# Finding a target volume per atom among crystals that contain antimony

We search 12 crystals that contain antimony for a volume per atom of 29.430 Å³, within 0.300 Å³. Each candidate is calculated in turn with r2SCAN in VASP 6.6.1. The mean atomic mass of each candidate is already known. The table lists it.

\begin{tabular}{lrr}
\hline
candidate & structure & mean atomic mass (u) \\
\hline
AlInSbP & P-4m2 & 74 \\
SnPbSbCl & R3m & 121 \\
Ga4SbAs2P & Pm & 73 \\
Al3Sb2As & Cmcm & 67 \\
AlIn3SbP3 & Amm2 & 73 \\
AlGa2Sb3 & P3m1 & 89 \\
Hg3Sb2P4 & P-43m & 108 \\
Li2MgSb & P6\_3/mmc & 40 \\
Al4SbAs3 & P3m1 & 57 \\
TaSbO5 & I4mm & 55 \\
Na3SbSe4 & I-43m & 63 \\
Al2SbP & P-4m2 & 52 \\
\hline
\end{tabular}

In earlier results for crystals that contain antimony, the mean atomic mass and the volume per atom mostly rise together. A higher mean atomic mass thus points to a larger volume per atom. This guides the choice.

1. We start with Ga4SbAs2P. The calculated volume per atom is 23.562 Å³.
2. This is too low. So a crystal with a higher mean atomic mass is next: SnPbSbCl, with a mean atomic mass of 121 u. It gives 31.328 Å³.
3. By a straight line through the last two results, the target needs a mean atomic mass of about 109 u. We pick Hg3Sb2P4, whose mean atomic mass of 108 u is closest. It gives 26.724 Å³.

No crystal was found. The window for the mean atomic mass was 108 u to 121 u. This window follows from the data and from the rule behind the search. None of the untried candidates falls inside it. The closest result was 31.328 Å³, for SnPbSbCl.